The task is to find the pressure that brings the lattice parameter c of BaTiO3 (P4mm) to 3.947 Å, within 0.006 Å, with PBEsol calculations in VASP. Runs could be performed at 0, 2, 4 and 8 GPa and at no other settings.

A first calculation at 0 GPa gives 4.069 Å. The result is too high, and because pressure usually shortens the lattice parameters, the search moves to 4 GPa, where the value is 3.994 Å. By a linear estimate from the last two runs, the target lies at about 6.5 GPa. The nearest setting, 8 GPa, yields 3.943 Å. This lies within the tolerance, and the search ends after three runs.